The question was which of 9 crystals with the Heusler structure would reach a density of states near the Fermi level of 0.85 states/eV per atom, to within 0.01 states/eV per atom. To answer it, the density of states near the Fermi level was calculated for one candidate after another with rev-vdW-DF2, using VASP 6.6.1. The table below lists the mean nearest-neighbour distance of each candidate, taken from earlier calculations.

```
candidate  mean nearest-neighbour distance (Å)
TiNi2Sn                                   2.63
CoRu2Sn                                   2.66
TiAlNi2                                   2.54
TiGaNi2                                   2.53
LiPd2Sn                                   2.73
FeRu2Sn                                   2.68
LiIn2Sn                                   3.20
TiInNi2                                   2.63
TiZnNi2                                   2.53
```

Among crystals with the Heusler structure, a larger mean nearest-neighbour distance had mostly come with a lower density of states near the Fermi level in earlier results, so this trend was followed when picking candidates. The first candidate was LiPd2Sn, with a calculated density of states near the Fermi level of 0.40 states/eV per atom. The value was too low. The next candidate therefore had a smaller mean nearest-neighbour distance: TiGaNi2, with 2.53 Å, which gave 0.85 states/eV per atom. This identified the crystal that had been sought, so no more candidates were checked.